The question is which of 8 crystals that contain silver reaches a mean nearest-neighbour distance of 2.083 Å, within 0.020 Å. We answer it by calculating one candidate after the other with PBE+D3(BJ) in Quantum ESPRESSO 7.5.

Each candidate's mean atomic mass is already available. The table below collects these values.

| candidate | mean atomic mass (u) |
|---|---|
| Ag2IBr (P4mm) | 105.6 |
| AgPO2 (P4mm) | 42.7 |
| AgBiO2 (P4mm) | 87.2 |
| AgNO2 (Imm2) | 38.5 |
| AgSe2N (Imm2) | 70.0 |
| AgAsO2 (P4mm) | 53.7 |
| AgSbO2 (P4mm) | 65.4 |
| AlGa3Ag4Se4O4 (R3m) | 65.5 |

To choose the next candidate, we use a trend seen in earlier results for crystals that contain silver: where the mean atomic mass is higher, the mean nearest-neighbour distance is mostly larger as well.

We begin with AgSbO2, for which the calculation gives 2.182 Å. Too high, then, and so the next candidate should have a lower mean atomic mass. We take AgPO2 (42.7 u) and find 1.947 Å. By a straight-line estimate, we want a mean atomic mass of about 55.8 u. The remaining candidate closest to this is AgAsO2, at 53.7 u, and it gives 2.092 Å. The search is finished, since this crystal comes close enough to 2.083 Å. It took three runs.